The task is to find the pressure that brings the density of NiRu3 (Pmmm) to 11.76 g/cm³, within 0.01 g/cm³, using PET-OMat-S in UPET. Our options for the calculation are 0, 2.5, 5 and 7.5 GPa. Any answer has to be one of these.

Our first run is at 0 GPa, and it returns 11.46 g/cm³. We are too low at this point. The physics helps here: pressure raises the density. So we move to 5 GPa, and that gives 11.66 g/cm³. Drawing a straight line through these two points, the target falls at roughly 7.5 GPa. We go to 7.5 GPa, the closest setting we can use, and get 11.76 g/cm³. Close enough to 11.76 g/cm³, and the search ends after three runs.